The aim is to find the biaxial strain in the (100) plane at which TiCu (P4/nmm) has an in-plane stress of -2.5 GPa within 0.4 GPa, using r2SCAN+D3(BJ)-ATM calculations in the unnamed plane-wave code. Runs are available only at -2.4, -1.2, +1.2 and +2.4 %.

Run 1 at -2.4 %: -4.9 GPa. The last result is too low. Given that more stretching needs more tensile stress, the search continues with -1.2 %. The result there is -2.4 GPa. The result matches the target of -2.5 GPa within the tolerance, so the search stops after two runs.